Which of 11 point defects in crystals that contain selenium has a defect formation energy of 1.353 eV, within 0.090 eV? The defect formation energy is calculated with PBE+D3(BJ) in Quantum ESPRESSO, one candidate at a time.

Candidates and their maximum shift of a host atom, known from earlier calculations:

| candidate | crystal structure | defect | max. shift of a host atom (Å) |
|---|---|---|---|
| SnSeS | P3m1 | Se vacancy (site 1 of 4), cell of 35 atoms | 0.58 |
| GaIn3Se4 | P3m1 | In vacancy (site 2 of 3), cell of 31 atoms | 1.68 |
| Bi4Se3 | R-3m | Se-on-Bi antisite (next to 6 Se), cell of 28 atoms | 0.37 |
| In2SeS | R3m | Se-on-S antisite, cell of 28 atoms | 0.04 |
| BiSe | P-3m1 | Se vacancy (site 3 of 3), cell of 35 atoms | 0.17 |
| Al4TeSe2S | P3m1 | S vacancy, cell of 31 atoms | 0.21 |
| Bi5SbTe5Se | P3m1 | Sb interstitial, cell of 37 atoms | 1.68 |
| GaIn3Se3S | P3m1 | In vacancy (site 1 of 3), cell of 31 atoms | 1.33 |
| SiSe2 | P2_1/c | Si vacancy (site 1 of 2), cell of 23 atoms | 1.16 |
| Se | P3_221 | Cu interstitial, cell of 28 atoms | 0.79 |
| Ga4Se3S | P3m1 | Li interstitial, cell of 33 atoms | 0.16 |

Earlier results show a pattern for point defects in crystals that contain selenium. Those with a larger maximum shift of a host atom mostly also have a higher defect formation energy, which guides the next pick.

1. The In vacancy in GaIn3Se4 is run first and yields 2.206 eV.
2. The result exceeds the target, so the search moves to a smaller maximum shift of a host atom: the Si vacancy in SiSe2 (1.16 Å) yields 2.323 eV.
3. Against the rule of thumb, the Si vacancy in SiSe2 moved the result away from the target, so maximum shift of a host atom alone does not decide. The search continues. As the result is too high, the Se vacancy in SnSeS is calculated next, its maximum shift of a host atom of 0.58 Å being smaller. It yields 1.301 eV.

This is the crystal that was sought, and the search ends.